## A search over the biaxial strain in the (11-20) plane for the strain normal to the plane of ZnHgSeS (P3m1)

The aim of this search is to find the biaxial strain in the (11-20) plane at which the strain normal to the plane of ZnHgSeS (P3m1) reaches 1.2 %, within 0.1 %. The question is answered with PBEsol calculations in VASP. Runs can be carried out only at -1, -0.5, +0.5 and +1 %, so the answer has to be found among these settings.

The initial run is made at +1 % and gives -1.1 %. So far the value is too low. Since a crystal that is stretched in a plane usually gets thinner across it, the next setting should lie on the side that corrects this, and -0.5 % was chosen. It gave 0.6 %.

The last two runs define a straight line that crosses the target at about -1.03 %. Of the available settings, -1 % is closest, and it yields 1.2 %. With this result the target of 1.2 % is met within the tolerance, and the search ends.

The following table gathers the runs described above and gives them in the order in which they were done.

```
strain (%)  normal strain (%)
1                        -1.1
-0.5                      0.6
-1                        1.2
```